## Screening crystals that contain lanthanum by band gap

We want a crystal among 14 crystals that contain lanthanum whose band gap is 2.87 eV to within 0.10 eV. Each candidate is calculated separately with PBE+rVV10L in VASP 6.6.1. The crystal structures had been relaxed with PBEsol before these calculations.

The table lists the known mean atomic mass of every candidate.

```
candidate      structure  mean atomic mass (u)
La3Pb7              Cmmm                   187
LaYScAlO6            I-4                    40
Ca2LaNbO6           Pmm2                    41
La2Y2ScAl3O12        P-4                    39
La2ScRuO6         P4/mmm                    52
La2Y2Sc3AlO12        P-4                    40
La2ScTiO6         P4/mmm                    47
La2Ti2O7          Cmc2_1                    44
LaAgF4             P-6m2                    54
LaYSc2O6           I-42m                    41
LaTaO4            Cmc2_1                    64
LaC2              I4/mmm                    54
LaNbO4            Pmn2_1                    49
KLaF4              P-6m2                    42
```

Among crystals that contain lanthanum, a higher mean atomic mass has mostly gone with a smaller band gap in earlier results, and the search uses this.

We begin with LaYSc2O6. Its band gap comes out as 3.27 eV.

The result lies above the target. A crystal with a higher mean atomic mass comes next, La2ScRuO6 (52 u), and gives 0.00 eV.

By a linear estimate, the target corresponds to a mean atomic mass of about 42 u. The next candidate is KLaF4, nearest at 42 u, which gives 4.63 eV.

A linear estimate from the last two results places the target near a mean atomic mass of 46 u. The closest candidate left is La2ScTiO6, at 47 u, which yields 0.00 eV.

The last result is below the target, so La2Ti2O7 follows, whose mean atomic mass of 44 u is lower. It yields 2.82 eV.

This crystal is the match, and the search concludes.